Finding the pressure that gave SiPbP2 (R3m) a set mean nearest-neighbour distance

Task: find the pressure at which the mean nearest-neighbour distance of SiPbP2 (R3m) reached 2.319 Å, within 0.001 Å. Calculations were run with LDA in VASP 6.6.1. Runs were possible only at 0, 1, 2 and 3 GPa.

Started at 0 GPa. Result: 2.337 Å. The value so far was too high. Since pressure usually brings the atoms closer together, the next run used 1 GPa, on the side this pointed to, and gave 2.331 Å. From a straight line through the last two points, the target lay at about 3.0 GPa. At 3 GPa, the nearest available setting, the result was 2.319 Å. That met the target within the tolerance. The search was closed after three runs.